The target is a bulk modulus of 157.0 GPa for PtSn (NiAs type), within 2.0 GPa, and the setting to be found is the pressure. All runs use PET-OMAD-S in UPET 0.3.1. Only the settings 0, 2, 4 and 6 GPa can be used for the calculations.

The first run, at 6 GPa, gives 168.6 GPa. The starting setting sat at the edge of what is available, and the value it produced is too high. That leaves only settings on one side. Running 2 GPa next gives 144.7 GPa. From the last two runs, a linear estimate places the target near 4.1 GPa. The run at 4 GPa, the nearest available setting, gives 156.7 GPa. This meets the tolerance, and no further runs are needed.